The surface energy of Al2O3 (C2/m) is to be brought to 1.919 J/m², within 0.030 J/m², by varying the thickness of a film with (001) faces. Each run is a rigid-ion Morse calculation in LAMMPS. Only the settings 5.5, 10.9, 16.4 and 21.9 Å are available for runs.

The search starts at 10.9 Å, which gives 2.447 J/m².

Too high. With one run the direction is unknown, so a second run is made at 5.5 Å. It gives 1.908 J/m². This matches the target of 1.919 J/m² within the tolerance, so the search ends after two runs.